We look for a crystal with a formation energy of -1.96 eV/atom, within 0.08 eV/atom, among 10 crystals that contain barium. Candidates are calculated one at a time with SevenNet-0, using SevenNet 0.13.0.

The table below lists the mean atomic mass of each candidate, which is already known.

```
candidate   structure  mean atomic mass (u)
Ba3Zr2HfO9       Cmmm                 61.13
BaCdSbF        P4/nmm                 97.62
BaSrTiNbO6       Pmmm                 46.17
BaPbSeS           R3m                113.89
BaHf2PbO6        Amm2                 79.75
BaCaMgTeO6      F-43m                 42.53
BaRu2P2        I4/mmm                 80.28
Ba2Si3Ge          P-1                 71.92
Ba2IN            R-3m                103.89
Ba2RuSnO6       Fm-3m                 59.04
```

For crystals that contain barium, earlier results indicate that the formation energy is mostly higher where the mean atomic mass is higher. The choice of candidates follows this trend.

A first calculation for Ba2IN gives a formation energy of -1.15 eV/atom. The result is above the target. We therefore move to a crystal with a lower mean atomic mass, namely BaRu2P2 (80.28 u), which gives -0.97 eV/atom. For BaRu2P2, the value moved away from the target rather than toward it. The mean atomic mass is therefore not all that counts, and the search goes on. Since the value is too high, the next choice is Ba2RuSnO6, with a lower mean atomic mass of 59.04 u. The result is -1.96 eV/atom. The result lies within the tolerance, which makes this the crystal the search set out to find.